# Which of the crystals that contain lanthanum has the wanted phonon-limited resistivity at 300 K

The task is to find, among 14 crystals that contain lanthanum, one whose phonon-limited resistivity at 300 K is 86 μΩ cm, within 3 μΩ cm. I calculate candidates one by one with r2SCAN in the unnamed code. Here is the Fermi velocity for each candidate, as known from earlier calculations.

| candidate | mean Fermi velocity (×10⁵ m/s) |
|---|---|
| LaSe (rock salt) | 6.82 |
| LaH2 (fluorite) | 5.33 |
| LaCu2 (P6/mmm) | 5.70 |
| LaHfN2 (R-3m) | 7.17 |
| LaH (NiAs type) | 3.25 |
| LaS (NiAs type) | 3.87 |
| La2InSi (Amm2) | 2.39 |
| La2SiGe (Amm2) | 3.12 |
| LaAlGa (P-6m2) | 4.92 |
| LaS (rock salt) | 7.28 |
| La2AlSi (Amm2) | 2.65 |
| LaAlSi (P-6m2) | 4.38 |
| LaMg3 (Fm-3m) | 6.14 |
| LaZrN2 (R-3m) | 7.37 |

Earlier results for crystals that contain lanthanum show that those with a higher Fermi velocity mostly have a lower phonon-limited resistivity at 300 K, and I use that to guide the choice.

LaZrN2 goes first, at 21 μΩ cm. That is too low, so I take a crystal with a lower Fermi velocity next: La2SiGe, whose Fermi velocity is 3.12 ×10⁵ m/s. It gives 65 μΩ cm. Since the result lies below the target, I pick La2InSi, whose Fermi velocity is lower at 2.39 ×10⁵ m/s. It gives 108 μΩ cm. The linear estimate from the last two results points to a Fermi velocity of about 2.76 ×10⁵ m/s. La2AlSi is nearest among those left, with 2.65 ×10⁵ m/s, and comes out at 86 μΩ cm. That is within the tolerance, so this is the crystal the search was for.